**Finding the pressure that gives In4I2BrCl (Cm) a chosen lattice parameter c**

The lattice parameter c of In4I2BrCl (Cm) is to reach 9.1471 Å within 0.0080 Å. The pressure needed is found by calculations with PBEsol in the unnamed code. Only the settings 0, 0.5, 1 and 1.5 GPa are available for runs.

Starting at 1.5 GPa, the result is 8.9825 Å. Current value: too low. Because pressure usually shortens the lattice parameters, the search moves to 0.5 GPa and obtains 9.0880 Å.

A straight line through the last two runs reaches the target at about -0.06 GPa. The nearest available setting, 0 GPa, gives 9.1484 Å. That matches 9.1471 Å within tolerance, and the search stops here, after three runs.